Matching a required shear modulus within crystals of the Cu3Au type

Among 10 crystals of the Cu3Au type, a shear modulus of 159.55 GPa, within 9.00 GPa, is sought. Each candidate is calculated in turn with r2SCAN+rVV10 in the unnamed plane-wave code. Values of the volume per atom, taken from earlier calculations, are listed for all candidates.

| candidate | volume per atom (Å³) |
|---|---|
| Mg3Sc | 22.8 |
| NbIr3 | 14.7 |
| LuMg3 | 24.0 |
| HfIr3 | 15.2 |
| FeCo3 | 10.9 |
| TaIr3 | 14.7 |
| Ag3Au | 17.0 |
| AgAu3 | 17.1 |
| Mg3Al | 20.6 |
| Mg3Cd | 21.3 |

Within crystals of the Cu3Au type, earlier results show volume per atom and shear modulus mostly moving in opposite directions, a larger volume per atom with a lower shear modulus. This guides the search.

The search starts with Mg3Al, which gives 27.67 GPa. The value falls short of the target, so the next candidate has a smaller volume per atom. NbIr3, at 14.7 Å³, gives 228.65 GPa. Following a linear estimate, the target should lie at a volume per atom of about 16.7 Å³. No remaining crystal is closer to this than Ag3Au, at 17.0 Å³. Its result is 33.53 GPa. Drawing a straight line through the two most recent results points to a volume per atom of roughly 15.5 Å³. Among the candidates left, HfIr3 lies closest, at 15.2 Å³, and its calculation returned 174.56 GPa. The search found no match. By the results and the search rule, the wanted crystal should have a volume per atom from 15.2 Å³ to 17.0 Å³, and no untried candidate lies in that range. The closest result was 174.56 GPa, for HfIr3.